Sought: the pressure at which the transverse speed of sound of MgO (rock salt) reaches 5.96 km/s, within 0.01 km/s. This is answered by calculations with PBEsol in Quantum ESPRESSO 7.5. Calculations are possible at 0, 1.5, 3 and 4.5 GPa and at no other setting.

The first run is made at 0 GPa. Result: 5.91 km/s.

The result from the first run, made at one end of the settings, is too low. The search is thus confined to one side, and 1.5 GPa follows. The value obtained is 5.97 km/s.

The target is reached within the tolerance, and the search is stopped.